Using GPAW with PBE, we calculate the Debye temperature of 10 crystals that contain copper, one at a time, looking for a value of 477 K within 9 K.

From previous calculations we already know the volume per atom of each candidate. These values are collected in the following table.

```
candidate     structure  volume per atom (Å³)
CuS         zinc blende                17.915
CuI            wurtzite                28.517
InCu3        Cu3Au type                14.446
Al2CoCu         Heusler                12.487
GaCd2CuS4         I-42m                22.502
ZrAlCu2         Heusler                15.275
CuRh2Sn         Heusler                15.097
Cu6AuPt           Fm-3m                13.323
NaCuAs         P6_3/mmc                21.269
Al2Cu      antifluorite                16.176
```

Earlier results for crystals that contain copper show that those with a larger volume per atom mostly have a lower Debye temperature, and we use this to guide the choice.

Our first candidate, Cu6AuPt, gives 308 K.

Since the value is too low, we try Al2CoCu, whose volume per atom is smaller at 12.487 Å³. The result is 471 K.

As this falls within the tolerance, the search ends with this crystal, after two runs in total.